## A survey of crystals of space group I4/m for a chosen formation energy

The question here is which of 12 crystals of space group I4/m has a formation energy of -2.478 eV/atom, within 0.100 eV/atom, with the formation energy calculated for one candidate at a time at the r2SCAN level in VASP 6.6.1.

Previous calculations have established the mean nearest-neighbour distance for each candidate, and the table that follows gathers these results.

```
candidate	mean nearest-neighbour distance (Å)
Ca2NbSnO6	2.112
Nb5S4	2.516
Sr2TiNbO6	2.125
TiAu4	2.811
Ca2NbBiO6	2.113
Nb5Te4	2.812
Sr2TiRuO6	2.106
Sr2CuWO6	2.071
Sr2HfRuO6	2.124
Nb5Se4	2.637
Ba5TeSe4	3.299
ZrTiPb2O6	2.122
```

Among crystals of space group I4/m, earlier results indicate that a larger mean nearest-neighbour distance mostly goes together with a higher formation energy, which served as a guide in selecting the next candidate.

The first calculation, for Nb5S4, returns -1.032 eV/atom.

As the result exceeds the target, the search turns to a crystal with a smaller mean nearest-neighbour distance, namely Sr2CuWO6 (2.071 Å), and obtains -2.497 eV/atom.

This crystal is therefore the one that was sought, and the search ended there.